# Biaxial strain in the (001) plane needed to reach a target strain normal to the plane in SiGeSn (Cm)

The task is to find the biaxial strain in the (001) plane at which SiGeSn (Cm) has a strain normal to the plane of -0.9 %, to within 0.2 %. The calculations use GFN1-xTB in tblite 0.8.0. Keep in mind that runs exist only for -1.6, -0.8, +0.8 and +1.6 %, so the answer must be one of these settings.

A first calculation at -0.8 % yields 0.9 %. Because a crystal that is stretched in a plane usually gets thinner across it, a result that is too high tells us which side to search on. The next run uses +1.6 % and gives -1.8 %.

A linear estimate from the last two results puts the target near +0.80 %. We run the closest available setting, +0.8 %, and obtain -0.9 %. That result is close enough to the target of -0.9 %, and no further runs are needed.

The following table gathers the runs from the text above, kept in the order in which they were done.

| strain (%) | normal strain (%) |
|---|---|
| -0.8 | 0.9 |
| 1.6 | -1.8 |
| 0.8 | -0.9 |